This search covers 8 crystals of space group R3. The aim is a mean nearest-neighbour distance of 2.6110 Å, within 0.0010 Å, calculated with PBE in the unnamed code, one crystal after another.

For guidance we list the known mean atomic mass of each candidate:

| candidate | mean atomic mass (u) |
|---|---|
| YAl3O6 | 26.58 |
| AlGa3O6 | 33.21 |
| ScAl3O6 | 22.19 |
| LaAl3O6 | 31.59 |
| Li7NbO6 | 16.96 |
| Mg4SiGeSn2O12 | 31.37 |
| AlGaIn2Se6 | 80.02 |
| VMnCrAlO6 | 28.09 |

For crystals of space group R3, earlier results link a higher mean atomic mass to a larger mean nearest-neighbour distance in most cases. That guides which candidate comes next.

1. Starting candidate LaAl3O6. Result: 1.9443 Å.
2. Below target, so a higher mean atomic mass is next: AlGaIn2Se6 (80.02 u) gives 2.6109 Å.

The result meets the target of 2.6110 Å, so this crystal is the answer.